We want the density of BPO4 (I-4) to come to 2.699 g/cm³, within 0.006 g/cm³, by changing the biaxial strain in the (001) plane. Calculations with PBE in VASP show when it does. Only the settings -3, -2, -1 and 0 % are available for runs.

The first run, at 0 %, gives 2.656 g/cm³.

The current value is too low. Since stretching a crystal usually lowers its density, we choose -1 %, and the result is 2.695 g/cm³. This meets the target within the tolerance, and the search ends.